W2Si3Ge (Amm2): finding the biaxial strain in the (001) plane that gives a wanted density

We looked for the biaxial strain in the (001) plane at which the density of W2Si3Ge (Amm2) comes to 10.393 g/cm³, allowing a tolerance of 0.020 g/cm³. Each run used PBEsol in GPAW. Bear in mind that we can only look at 0, +0.8, +1.6 and +2.4 %, since those are the settings for which runs can be done here.

The first run, at 0 %, gives 10.527 g/cm³. The value so far is too high. Since stretching a crystal usually lowers its density, the next setting to try is +1.6 %, which gives 10.258 g/cm³. A straight-line estimate through the last two runs lands at about +0.80 %. Since +0.8 % is the nearest available setting, that was run next, giving 10.392 g/cm³. That is close enough to the target of 10.393 g/cm³, and the search ends.